Finding the biaxial strain in the (001) plane that gives Fe2Co2N (P4/mmm) a target mean nearest-neighbour distance

The task is to find the biaxial strain in the (001) plane at which Fe2Co2N (P4/mmm) has a mean nearest-neighbour distance of 2.0199 Å, to within 0.0010 Å. The calculations use PET-OMat-S in UPET 0.3.1. Our choice is restricted to -3.6, -2.4, -1.2 and 0 %, because these are the only settings at which a run can be done.

We begin with −1.2 %, which gives 2.0165 Å. The value so far is too low. Since stretching a crystal usually moves its atoms apart, the next run uses 0 %, which gives 2.0205 Å. This is close enough to 2.0199 Å, so the search is complete after two runs. To hit 2.0199 Å exactly, interpolation between the runs suggests about −0.18 %.